## SrSn2PbO6 (P-6m2): minimum direct gap against pressure

Runs in GPAW 26.7.0 with HSE06@PBE are used to find the pressure at which the minimum direct gap of SrSn2PbO6 (P-6m2) comes to 4.148 eV, to within 0.010 eV. Geometries come from an earlier relaxation with r2SCAN. No setting other than 0, 1.5, 3 and 6 GPa can be run.

The first run, at 0 GPa, gives 4.087 eV.

1.5 GPa comes next and gives 4.149 eV. The opening run, made at the end of the range, came out too low, which left only one direction to search. The result is within the tolerance. The search is complete after two runs.